## Finding the thickness of a film with (110) faces that gives LiCl (rock salt) the wanted ionisation energy

The question addressed here is at which thickness of a film with (110) faces the ionisation energy of LiCl (rock salt) reaches 6.29 eV, within 0.02 eV, and calculations with GPAW at the PBE+D3 level are used to answer it. The geometries entering these calculations stem from an earlier relaxation with PBEsol. It should be kept in mind that the available settings are limited to 5.4, 9, 12.6 and 16.1 Å.

The opening run is made at 5.4 Å and returns 5.95 eV.

A value that is too low at the very end of the range leaves only the settings on one side to be tried, and the search accordingly moved to 9 Å, where the result was 6.30 eV.

This lies within the tolerance, and the search ended there.